Using UPET 0.3.1 with PET-MAD-S 1.6, candidates from 11 films with (11-20) faces are calculated one by one until the surface energy matches 2.891 J/m² within 0.100 J/m².

Before starting, look at the mean nearest-neighbour distance of the candidates, which earlier calculations provide:

\begin{tabular}{lrrr}
\hline
candidate & crystal structure & film & mean nearest-neighbour distance (Å) \\
\hline
GaAlAs2(11-20) & R3m & 14.0 Å & 2.442 \\
Zr2SnC(11-20) & P6\_3/mmc & 8.4 Å & 2.429 \\
SiC(11-20) & P3m1 & 4.6 Å & 1.677 \\
Li4CuAuSb2(11-20) & R3m & 4.5 Å & 2.617 \\
Pb2TeS(11-20) & R-3m & 8.7 Å & 2.823 \\
GaAlP2(11-20) & P3m1 & 3.9 Å & 2.287 \\
Si3GeSnC3(11-20) & P3m1 & 8.3 Å & 1.946 \\
VWCN(11-20) & R3m & 6.1 Å & 1.956 \\
Zr2TaSiC4(11-20) & P3m1 & 5.1 Å & 1.996 \\
SnPbTeSe(11-20) & R3m & 8.9 Å & 2.846 \\
ZrTiN2(11-20) & R-3m & 9.3 Å & 2.100 \\
\hline
\end{tabular}

In earlier results for films with (11-20) faces, crystals with a larger mean nearest-neighbour distance mostly show a lower surface energy. That is the rule used here to select candidates.

The search begins with Li4CuAuSb2(11-20), whose surface energy is 0.499 J/m². The result is too low, so the search moves to a smaller mean nearest-neighbour distance. For SiC(11-20), with 1.677 Å, the value is 2.807 J/m². This crystal matches the target of 2.891 J/m² within the tolerance, so it is the one we were looking for.